# The mean nearest-neighbour distance of crystals that contain tungsten and selection of a candidate with the target value

Among 12 crystals that contain tungsten, the one with a mean nearest-neighbour distance of 2.73 Å, within 0.02 Å, was sought. The mean nearest-neighbour distance was calculated for one candidate at a time at the rSCAN level with VASP. The following table gives the known mean atomic mass for each candidate.

```
candidate        mean atomic mass (u)
NbWCN (P3m1)                     75.7
FeW (CsCl type)                 119.8
HfWSi (I4mm)                    130.1
ReWMoS9 (P3m1)                   62.9
WO3 (ReO3 type)                  58.0
ReW3 (P4/mmm)                   184.4
TaCr2WP4 (Amm2)                  74.1
WMoSb2 (P-6m2)                  130.8
WMoSiC (P3m1)                    80.0
TiW2 (I4/mmm)                   138.5
W2C (P-31m)                     126.6
WMoAs2P2 (Cm)                    81.9
```

For crystals that contain tungsten, earlier results indicate that the mean nearest-neighbour distance is mostly larger when the mean atomic mass is higher. This relation was applied in selecting the candidates.

The search was started with TaCr2WP4, giving 2.37 Å. The result lay below the target. Accordingly, a candidate with a higher mean atomic mass was selected, namely W2C (126.6 u), which gave 2.10 Å. With W2C, the result departed from the target despite the rule of thumb, so the mean atomic mass is evidently not decisive on its own. The search was then continued. Since the value fell short of the target, ReW3, with a higher mean atomic mass of 184.4 u, was calculated next, yielding 2.72 Å. Agreement within the tolerance was thereby obtained, and the search among the crystals was ended after three runs.